In this example we search for a value of the biaxial strain in the (001) plane. At that value, the volume per atom of Li2Si2O5 (Ccc2) should be 11.73 Å³, give or take 0.03 Å³. We use rigid-ion Morse in LAMMPS 22 Jul 2025 for every run. Keep in mind that only a few settings are available. They are 0, +1, +2 and +3 %.

Let us start with +2 %. The result is 11.88 Å³. The current value is too high. Here the physics helps, since stretching a crystal usually gives it more volume. The next setting is therefore 0 %. It gives 11.55 Å³. Draw a straight line through the last two runs. It reaches the target at about +1.1 %. The nearest available setting is +1 %, which gives 11.71 Å³. This value lies within the tolerance. The search ends after three runs.